# Search over biaxial strain in the (001) plane for a target Fermi velocity of LaS (rock salt)

Target: Fermi velocity of LaS (rock salt) equal to 8.52 ×10⁵ m/s (tolerance 0.02 ×10⁵ m/s). Varied: biaxial strain in the (001) plane. Method: PBE, CP2K 2026.2. The permitted settings are -2.4, -1.6, -0.8 and 0 %. No other values can be requested.

Starting value: 8.27 ×10⁵ m/s at −0.8 %. Since the result falls short of the target and one run cannot show the trend, 0 % is tried next. Result: 8.19 ×10⁵ m/s. Reversing direction, the run at −1.6 % gives 8.37 ×10⁵ m/s. A straight line through the last two runs reaches the target at about −2.93 %. The nearest available setting is −2.4 %, which gives 8.51 ×10⁵ m/s. The result matches 8.52 ×10⁵ m/s within the tolerance. The search ends after four runs.